The task is to find which of 11 crystals of three elements has a band gap of 2.4 eV, within 0.1 eV. The band gap is calculated with HSE06 in VASP, one candidate at a time. The structures used here are not relaxed with the present method but had been relaxed earlier with r2SCAN. The table below gives the mean atomic mass of each candidate, which is known beforehand.

```
candidate,structure,mean atomic mass (u)
ScNiP,half-Heusler,45
Sr2CaTe3,P-3m1,100
AlIn2Sb3,Pm,104
Cd3Te2Se,P-6m2,112
Rb3LiO2,Pn-3m,49
Zr5CdPb3,P6_3/mcm,132
TlAgTe,Pnma,147
BaSrO2,P4/mmm,64
AlGa2Sb3,I-4m2,89
MgZn5Se6,Pmm2,69
Al2Ga3N5,I-4m2,33
```

Among crystals of three elements, a higher mean atomic mass has mostly gone together with a smaller band gap in earlier results, and the search makes use of this.

Starting with Al2Ga3N5, we find a band gap of 3.9 eV.

Too high. Following the rule of thumb, we choose BaSrO2, whose mean atomic mass of 64 u is higher, and find 3.6 eV.

To bring the value down, we move to a higher mean atomic mass and take Sr2CaTe3, at 100 u. The calculation gives 2.4 eV.

Since the result is within the tolerance, the search has found its crystal.